**Crystals with the cubic perovskite structure and their longitudinal speeds of sound: finding a match**

So here's the problem: of 8 crystals with the cubic perovskite structure, which one has a longitudinal speed of sound of 7.17 km/s, to within 0.10 km/s? We'll compute the longitudinal speed of sound one candidate at a time, with RPBE in SIESTA 5.4.2.

The mean atomic mass of every candidate is known in advance, so here it is.

```
candidate  mean atomic mass (u)
RbCdF3                    50.97
ZrSnO3                    51.59
SrTiO3                    36.70
RbNiF3                    40.23
CsCdCl3                   70.33
SrZrO3                    45.37
ZrGeO3                    42.37
RbHgF3                    68.61
```

For crystals with the cubic perovskite structure, the mean atomic mass and the longitudinal speed of sound have mostly moved in opposite directions in earlier results: a higher mean atomic mass, a lower longitudinal speed of sound. That tells us where to look next.

We start with RbHgF3, and its longitudinal speed of sound comes out at 3.69 km/s. Too low. We go to a lower mean atomic mass and take ZrGeO3, whose mean atomic mass is 42.37 u. That gives 7.16 km/s. That is within the tolerance, so this crystal is the one we were looking for, found after two runs.